Searching among crystals of three elements for a given formation energy

The search concerns 14 crystals of three elements. The aim is to find one with a formation energy of -1.673 eV/atom ± 0.070 eV/atom, calculating the candidates one at a time with PBEsol in the unnamed code.

Values of the mean nearest-neighbour distance from earlier calculations are given below for all candidates.

| candidate | structure | mean nearest-neighbour distance (Å) |
|---|---|---|
| MgWN2 | P6_3/mmc | 2.124 |
| MgCdO2 | P3m1 | 2.026 |
| TiC3O8 | C2 | 1.411 |
| Lu3ZrP4 | Pm-3m | 2.689 |
| GaFe2Si | P-6m2 | 2.381 |
| ZrNbMo2 | P2/m | 2.741 |
| TaNbSe5 | P1 | 2.503 |
| FePd4Pt3 | I4/mmm | 2.735 |
| Si3SnO8 | C2/m | 1.806 |
| InSbSe4 | Cmmm | 2.682 |
| TiAgPt2 | P-6m2 | 2.704 |
| NaBiO3 | R-3c | 2.145 |
| Cs2WI6 | Fm-3m | 3.005 |
| Al2CuAg | P3m1 | 2.623 |

Earlier results for crystals of three elements show that those with a larger mean nearest-neighbour distance mostly have a higher formation energy. This guides the choice. TaNbSe5 is calculated first and gives a formation energy of -0.478 eV/atom. This is too high, so a crystal with a smaller mean nearest-neighbour distance is next: Si3SnO8, with 1.806 Å. It gives -2.430 eV/atom. By a linear estimate from the last two results, the target corresponds to a mean nearest-neighbour distance near 2.076 Å. MgWN2, with 2.124 Å, is the closest remaining candidate and gives -1.054 eV/atom. The last two results, taken on a straight line, point to a mean nearest-neighbour distance near 1.981 Å. The next candidate is therefore MgCdO2, at 2.026 Å, which gives -1.796 eV/atom. No crystal was found. The mean nearest-neighbour distance sought lies between 2.026 Å and 2.124 Å, according to the results obtained and the rule that directed the search. There is no untried candidate within these bounds. Of the crystals computed in four runs, MgCdO2 came closest, with -1.796 eV/atom.